## Search among films that contain germanium for a given work function

Problem: which of 12 films that contain germanium has a work function of 3.91 eV, within 0.02 eV? The work function is calculated with PBE in GPAW, one candidate at a time.

From earlier calculations, the mean nearest-neighbour distance of every candidate is known. The values are:

```json
[
  {"candidate": "NiPtGe2(010)", "crystal structure": "Pmc2_1", "film": "6.1 Å", "mean nearest-neighbour distance (Å)": 2.420},
  {"candidate": "Ru2SiGe(001)", "crystal structure": "P2_1", "film": "14.5 Å", "mean nearest-neighbour distance (Å)": 2.419},
  {"candidate": "AlGeAsSe(110)", "crystal structure": "P4/mmm", "film": "13.7 Å", "mean nearest-neighbour distance (Å)": 2.638},
  {"candidate": "CuAuGe2(10-10)", "crystal structure": "P-3m1", "film": "6.9 Å", "mean nearest-neighbour distance (Å)": 2.496},
  {"candidate": "Al6Cd2Ge(100)", "crystal structure": "–", "film": "9 Å, Ge at the surface", "mean nearest-neighbour distance (Å)": 2.766},
  {"candidate": "TiNbSi2Ge2(100)", "crystal structure": "C2", "film": "8.6 Å", "mean nearest-neighbour distance (Å)": 2.556},
  {"candidate": "TaGe2(0001)", "crystal structure": "P6_222", "film": "9.1 Å", "mean nearest-neighbour distance (Å)": 2.618},
  {"candidate": "CoGe(001)", "crystal structure": "P2_13", "film": "4.6 Å", "mean nearest-neighbour distance (Å)": 2.352},
  {"candidate": "ZrNiGe2(100)", "crystal structure": "Pmn2_1", "film": "3.9 Å", "mean nearest-neighbour distance (Å)": 2.513},
  {"candidate": "PtIrGe2(010)", "crystal structure": "Pmc2_1", "film": "18.8 Å", "mean nearest-neighbour distance (Å)": 2.474},
  {"candidate": "MoGe2(001)", "crystal structure": "–", "film": "12 Å, Ge at the surface", "mean nearest-neighbour distance (Å)": 2.683},
  {"candidate": "TiPtSiGe(010)", "crystal structure": "Pmc2_1", "film": "19.6 Å", "mean nearest-neighbour distance (Å)": 2.511}
]
```

In earlier results for films that contain germanium, the mean nearest-neighbour distance and the work function mostly move in opposite directions: a larger mean nearest-neighbour distance, a smaller work function. This trend guides the search among the candidates.

1. For PtIrGe2(010), the first candidate, the calculated work function is 4.76 eV.
2. To lower the result, Al6Cd2Ge(100) is taken next, with a larger mean nearest-neighbour distance of 2.766 Å. It gives 3.90 eV.

This crystal meets the target 3.91 eV within the tolerance, so it is the one sought. The search ends after two runs.